Calculations with MACE-MPA-0 in MACE were used to find the biaxial strain in the (100) plane at which the volume per atom of Co5Cu2Ag (Pm) is 12.118 Å³, within 0.020 Å³. There are no runs outside -0.8, 0, +0.8 and +1.6 %, so intermediate settings cannot be checked.

I began at -0.8 % and got 12.023 Å³. Current result: too low. Stretching a crystal usually gives it more volume, so the correction points one way, and 0 % is the next run. It gives 12.123 Å³. That is within the tolerance of the target, so the search stops here after two runs.